Let's find a crystal among 10 crystals that contain arsenic whose band gap is 2.61 eV, within 0.10 eV. We run VASP with SCAN on one candidate at a time.

Here is the formation energy for each candidate, known from earlier calculations:

| candidate | structure | formation energy (eV/atom) |
|---|---|---|
| ZnBeSn2As4 | I-42m | -0.207 |
| In5As2N3 | I-4m2 | 0.008 |
| Mg4AsBr3Cl2 | P-62m | -1.536 |
| Mg4AsBr5 | P-62m | -1.427 |
| MgPbAs2 | P3m1 | -0.198 |
| Al4SbAs3 | Amm2 | -0.468 |
| Al2GaAsP2 | I-4m2 | -0.594 |
| Al2SbAs | Pmn2_1 | -0.379 |
| GaIn3SbAs3 | Pm | -0.240 |
| Ni2SbAs | P-6m2 | -0.290 |

Earlier results for crystals that contain arsenic show that those with a higher formation energy mostly have a smaller band gap, and we use this to guide the choice.

First up is In5As2N3, with a band gap of 0.00 eV. With the value below the target, Mg4AsBr5 is tried next for its lower formation energy of -1.427 eV/atom. The result is 2.40 eV. As the result falls short of the target, Mg4AsBr3Cl2, with a lower formation energy of -1.536 eV/atom, is calculated next and gives 2.65 eV. So this crystal is the one we wanted, and we are done.